Searching crystals of space group C2/c for a wanted band gap

We search 12 crystals of space group C2/c for one with a band gap of 5.630 eV, allowing 0.200 eV either way. Each candidate is calculated on its own, with PBE in Quantum ESPRESSO. Each candidate's mean nearest-neighbour distance is known from earlier calculations, as shown in this table:

| candidate | mean nearest-neighbour distance (Å) |
|---|---|
| CaMgSi2O6 | 1.75 |
| Na2LiAgO2 | 2.13 |
| NaMgBO3 | 1.69 |
| K2GeO3 | 2.07 |
| YMn2O4 | 2.02 |
| LiAuSe2 | 2.54 |
| LiAuO2 | 2.00 |
| MgP2O6 | 1.58 |
| LiAuS2 | 2.40 |
| Ni3Pt | 2.52 |
| Li2PbO2 | 1.91 |
| MgZnO2 | 2.13 |

For crystals of space group C2/c, a larger mean nearest-neighbour distance mostly goes with a smaller band gap, as earlier results show. That helps us decide which candidate to try.

The first candidate is K2GeO3, which gives 2.600 eV.

Since the result is too low, the next candidate should have a smaller mean nearest-neighbour distance. We take NaMgBO3 (1.69 Å) and get 3.632 eV.

Too low. So we look for a smaller mean nearest-neighbour distance and choose MgP2O6, at 1.58 Å. Its result is 5.552 eV.

We have found our crystal, so the search is finished.